Among 11 crystals that contain magnesium, which reaches a minimum direct gap of 3.94 eV to within 0.10 eV? Quantum ESPRESSO 7.5 calculations with PBE, one candidate at a time, will tell.

Table: mean nearest-neighbour distance of each candidate, from earlier calculations.

```
candidate  structure  mean nearest-neighbour distance (Å)
MgTi2ZnO6         R3                                 1.90
MgZnO2         P-4m2                                 1.99
MgZnCd2O4         Pm                                 2.05
BaMgC2O6        R-3m                                 1.54
MgCd2Te3       I-4m2                                 2.84
Mg3Br4F2      I4/mmm                                 2.28
MgO2            Pa-3                                 1.71
MgCdS2          R-3m                                 2.66
MgHf2CdO6         R3                                 2.08
SrMgTeSe         R3m                                 2.97
Mg2SiO4       P6_3mc                                 1.72
```

The mean nearest-neighbour distance serves as a guide here, since earlier results for crystals that contain magnesium show that a larger mean nearest-neighbour distance mostly comes with a smaller minimum direct gap.

Starting with MgHf2CdO6, the minimum direct gap comes out at 3.61 eV. Since that is too low, MgZnO2, with a smaller mean nearest-neighbour distance of 1.99 Å, is next. Result: 1.92 eV. The result for MgZnO2 moved away from the target, against the rule of thumb, so the mean nearest-neighbour distance is not all that matters. Since that is too low, MgO2, with a smaller mean nearest-neighbour distance of 1.71 Å, is next. Result: 3.91 eV. That is the crystal sought. Search complete after three runs.